Effect of biaxial strain in the plane normal to [001] on the band gap of Te (P3_121)

The biaxial strain in the plane normal to [001] is varied until the calculated band gap of Te (P3_121) comes within 0.02 eV of 0.35 eV. All runs use PBE in the unnamed plane-wave code. Runs are restricted to the settings -2.56, 0, +0.17, +0.61, +1.64, +3.38, +3.71 and +3.84 %.

A first calculation at +3.38 % gives a value of 0.46 eV. This value is too high, and a single run does not show which way to go. A second run is therefore made at +0.61 %, giving 0.27 eV.

A linear estimate from the last two runs places the target near +1.78 %. The closest available setting is +1.64 %, which gives 0.34 eV. As this is within the tolerance of the target value, no further runs were made. The search required three runs.